At which strain along [111] under uniaxial stress does the transverse strain of CaSO4 (F-43m) reach 0.374 %, within 0.080 %? This is determined here through PBE calculations in the unnamed code. The admissible settings are limited to -2, -1, +1 and +2 %.

The search begins at +2 %, which gives −0.840 %. At this stage the result is too low. It is known that a crystal that is stretched in one direction usually shrinks across it. The search therefore moves to −1 %, where the value is 0.399 %. The value is sufficiently close to the target of 0.374 %, and the search is complete after two runs. An interpolation between the runs places the exact value of 0.374 % at approximately −0.94 %.